### A worked example: the minimum direct gap of AlInO3 (P6_3/mmc) as a function of the biaxial strain in the (0001) plane

The task: find the biaxial strain in the (0001) plane at which AlInO3 (P6_3/mmc) has a minimum direct gap of 2.52 eV, give or take 0.01 eV. Calculations with PBEsol, run in VASP, will answer it. In this tutorial, the only settings we can run are -0.5, 0, +0.5 and +1 %.

As a first run, we take 0 %. This gives 2.60 eV. That is too high. With only one run, we do not yet know which way to go, so a second run is made at +0.5 %. It gives 2.55 eV.

Next, we draw a straight line through the last two points. It meets the target near +0.80 %, so we run at +1 %, the closest setting, and get 2.51 eV. That is within the tolerance, so +1 % is the answer, with 2.51 eV after three runs.

To keep track of what we did, the next table gathers each run in the order it was made.

| strain (%) | minimum direct gap (eV) |
|---|---|
| 0 | 2.60 |
| 0.5 | 2.55 |
| 1 | 2.51 |